# Finding the share of Al replaced by In that gives Al2S3 (R-3c) the Debye temperature we want

At what share of Al replaced by In does the Debye temperature of Al2S3 (R-3c) reach 416.7 K, to within 10.0 K? In this example we answer that question with MACE-MPA-0 calculations in MACE. Each calculation has to use one of the settings listed here: 0, 25, 50, 75 and 100 %.

At 0 %, the first run comes out at 527.7 K.

Our first run sat at one end of the range of settings, and the value it gave was too high. The only way forward is towards the other end, so we try 25 % next and obtain 418.5 K. At 25 % the result is 418.5 K, which meets the target of 416.7 K. It took two runs.